# Selecting from crystals that contain arsenic by band gap

Using PySCF with LDA, we go through 15 crystals that contain arsenic, one at a time, to find a band gap of 0.49 eV within 0.07 eV. All calculations start from structures relaxed earlier with PBEsol. The candidates and their mean atomic mass, which is known in advance, are as follows.

```
candidate	mean atomic mass (u)
Cs2AgAsCl6 (Fm-3m)	66
AlGa3AsP3 (P3m1)	50
Ca5As3H (P6_3/mcm)	47
SnAs (rock salt)	97
InBAsP (P3m1)	58
Cd2AsBr (P3m1)	95
Al2AsP (P3m1)	40
In2AsP (Pmn2_1)	84
AlInAsP (Pm)	62
TbInAs (P-6m2)	116
In3SbAs2 (Cm)	103
LaGdAs2O8 (I-4m2)	48
Al3GaAs2P2 (P-4m2)	45
Al2InAsP2 (P3m1)	51
In3As2P (C222_1)	88
```

Earlier results for crystals that contain arsenic show that those with a higher mean atomic mass mostly have a smaller band gap. We use this to guide the choice.

For TbInAs, the first candidate, we obtain 0.00 eV. We need to go up, so we try a lower mean atomic mass: In3SbAs2 at 103 u, which gives 0.00 eV. The value falls short, so we look for a lower mean atomic mass. In3As2P has 88 u and gives 0.00 eV. Since the result is below the target, we pick a crystal with a lower mean atomic mass, namely In2AsP (84 u). It gives 0.00 eV. Too low. We move to Cs2AgAsCl6, whose mean atomic mass is lower at 66 u, and get 0.92 eV. This search ends without a hit. The guiding rule, together with the five runs made, suggests a mean atomic mass somewhere from 66 u to 84 u, yet every candidate left to try sits outside that range. The nearest value came from Cs2AgAsCl6, at 0.92 eV.